This section identifies which of 12 crystals with the rock-salt structure has an effective electron mass of 0.374 mₑ, within 0.005 mₑ. The effective electron mass is calculated for one candidate at a time with GLLB-SC in GPAW 26.7.0. The geometries used here come from an earlier relaxation with PBEsol.

The table below lists the minimum direct gap of each candidate, taken from earlier calculations.

| candidate | minimum direct gap (eV) |
|---|---|
| MgS | 6.4 |
| CaSe | 4.9 |
| CaS | 5.3 |
| BaS | 4.5 |
| BaTe | 3.5 |
| CsF | 10.6 |
| MgO | 8.3 |
| SrS | 5.3 |
| BaSe | 4.1 |
| TlCl | 4.1 |
| KCl | 10.0 |
| LiI | 7.3 |

The choice of candidates rests on a trend seen in earlier results for crystals with the rock-salt structure, where a larger minimum direct gap mostly comes with a larger effective electron mass. CsF is taken first and gives 0.438 mₑ. As the result exceeds the target, the next candidate has a smaller minimum direct gap. This is LiI, at 7.3 eV, which gives 0.531 mₑ. Contrary to the guide, the result for LiI lies further from the target. The minimum direct gap alone does not decide the outcome, so the search proceeds. Since the result is too high, BaTe is chosen next for its smaller minimum direct gap (3.5 eV). Its calculation yields 0.375 mₑ. The result matches the target of 0.374 mₑ within the tolerance, so this is the crystal that was looked for.